# Finding the thickness of a film with (100) faces that gives NbAl3 (I4/mmm) a desired density of states near the Fermi level

Here the question is at which thickness of a film with (100) faces the density of states near the Fermi level of NbAl3 (I4/mmm) comes to 0.72 states/eV per atom (within 0.03 states/eV per atom). Calculations with PBEsol in Quantum ESPRESSO 7.5 provide the answer. Runs are available at 3.8, 5.7, 7.6 and 9.6 Å and at no other settings.

Our first calculation was done at 9.6 Å. It yields 0.47 states/eV per atom. Because the first run was already at a limit of the range and came out too low, the remaining choices all fall on one side. 7.6 Å was next in line and produced 0.60 states/eV per atom. We are closer now but not there yet, so we went on to 5.7 Å and found 0.70 states/eV per atom. This is within the tolerance of the target value, so the search ends here after three runs.

We list the complete sequence of runs below, from first to last.

\begin{tabular}{lr}
\hline
thickness (Å) & DOS within 0.2 eV of the Fermi level (states/eV per atom) \\
\hline
9.6 & 0.47 \\
7.6 & 0.60 \\
5.7 & 0.70 \\
\hline
\end{tabular}